**Reaching a target film height in ScSbTeSe2 (single layer) by adjusting the biaxial strain in its plane**

The question here is at which biaxial strain in its plane the film height of ScSbTeSe2 (single layer) reaches 6.81 Å, within 0.01 Å. We answer it with PET-OMat-S+D3(BJ) calculations in UPET 0.3.1. The available settings are limited to 0, +0.5, +1 and +2 %.

The first run, at +2 %, gives 6.67 Å. The value from the first run, made at one end of the range of settings, is too low. The remaining candidates all lie on one side of it. Taking +1 % next, we get 6.74 Å. A linear estimate from the last two runs points to about 0.00 %. The nearest setting we can use is 0 %, and it gives 6.82 Å. This is close enough to the target, and no further runs are needed.

All the runs from this section are collected in the following table, in the order in which they were done.

```
strain (%)  height (Å)
2                 6.67
1                 6.74
0                 6.82
```